# In search of the right pressure: the lattice parameter c of CoNi2RuSi8 (Cmmm)

My question here is simple: what pressure brings the lattice parameter c of CoNi2RuSi8 (Cmmm) to 3.728 Å, give or take 0.005 Å? To find out, I ran PET-OMAD-S calculations in UPET. I could only run the calculations at 0, 4, 8 and 12 GPa, so the answer has to come from those settings.

My first run, at 0 GPa, gives 3.800 Å. So far the value was too high. It is well established that pressure usually shortens the lattice parameters, so the next setting to try was 8 GPa, and it gave 3.745 Å. Fitting a straight line to the last two runs points to about 10.5 GPa. The nearest setting, 12 GPa, gives 3.719 Å. Neither 8 GPa nor 12 GPa comes close enough, even though these neighbouring settings bracket the target of 3.728 Å. Of the two, 12 GPa gets nearer, with 3.719 Å. Drawing a straight line between their results, I estimate the target would be reached at about 10.6 GPa.